## Target substitution energy: a search across silicon-doped crystals

This section describes how I searched 12 silicon-doped crystals for a substitution energy of 2.04 eV (within 0.08 eV), computing the substitution energy for each candidate in turn with SevenNet-l3i5 in SevenNet 0.13.0. From earlier calculations, I have the following values of change in volume per atom for the candidates.

```
candidate,crystal structure,defect,change in volume (%)
RuO2,P4_2/mnm,"Si-doped, cell of 24 atoms",3.7
CuBS2,I-42d,"Si-doped, cell of 32 atoms",2.6
Ge,P6_3/mmc,"Si-doped, cell of 36 atoms",-0.5
GaAlAs2,R3m,"Si-doped, cell of 28 atoms",-0.5
TiAlNi2,Heusler,"Si-doped, cell of 32 atoms",-0.9
AlGaSbAs,P3m1,"Si-doped, cell of 36 atoms",-0.4
TiAl6Mo,P4/mmm,"Si-doped, cell of 32 atoms",-0.8
ZnSnP2,P-4m2,"Si-doped, cell of 32 atoms",0.5
AlGa2As3,I-4m2,"Si-doped, cell of 30 atoms",-0.5
Al2Ga4SbAs5,P3m1,"Si-doped, cell of 36 atoms",0.2
AlGaInAs3,P3m1,"Si-doped, cell of 24 atoms",-2.6
Hf2InC,P6_3/mmc,"Si-doped, cell of 32 atoms",3.1
```

In earlier results for silicon-doped crystals, the ones whose change in volume per atom is larger mostly have a substitution energy that is higher. This trend, which I apply only within silicon-doped crystals, guided the choice. For the first candidate, Si-doped GaAlAs2, the calculation gives 0.84 eV. Because this is too low, I picked Si-doped CuBS2 next, with a larger change in volume per atom (2.6 %). The calculation yields −0.28 eV. This does not follow the rule of thumb: Si-doped CuBS2 lies further from the target. The change in volume per atom alone therefore does not decide the result, and I continued. To raise the result, I turned to Si-doped RuO2, which has a larger change in volume per atom of 3.7 %. Its result is 3.46 eV. The last two results, joined by a straight line, point to a change in volume per atom of about 3.3 %. Among those left, Si-doped Hf2InC is closest, at 3.1 %. It yields 2.01 eV. That is within the tolerance of the target, and I stopped the search at this crystal.